The question is which of the 8 films with (10-11) faces that contain oxygen reaches a band gap of 0.83 eV within 0.10 eV. Each candidate gets its own calculation with PBE in VASP.

The table below gives the mean nearest-neighbour distance of each candidate, taken from earlier calculations.

| candidate | crystal structure | film | mean nearest-neighbour distance (Å) |
|---|---|---|---|
| Ga2O3(10-11) | R-3c | 8.4 Å | 1.867 |
| ZnSnO3(10-11) | R-3 | 8.8 Å | 2.010 |
| Al2O3(10-11) | R-3c | 6.0 Å | 1.819 |
| LiNbO3(10-11) | R-3 | 17.3 Å | 1.916 |
| In2O3(10-11) | R-3c | 9.2 Å | 2.087 |
| Rb2O(10-11) | R-3m | 7.3 Å | 2.678 |
| AlGaO3(10-11) | R-3 | 8.1 Å | 1.818 |
| NaSbO3(10-11) | R-3 | 13.5 Å | 2.056 |

In films with (10-11) faces that contain oxygen, mean nearest-neighbour distance and band gap mostly move in opposite directions, according to earlier results. So a larger mean nearest-neighbour distance points to a smaller band gap. This guides the choice.

The search starts with Al2O3(10-11), whose band gap is 4.83 eV. Since this exceeds the target, the search moves to a larger mean nearest-neighbour distance. Rb2O(10-11) has 2.678 Å and gives 0.37 eV. That is too low. The next candidate has a smaller mean nearest-neighbour distance. It is NaSbO3(10-11), at 2.056 Å, and it gives 1.79 eV. This is above the target. A candidate with a larger mean nearest-neighbour distance is needed, and In2O3(10-11) (2.087 Å) is chosen. It gives 0.87 eV. This crystal is the one sought. No further candidates need checking.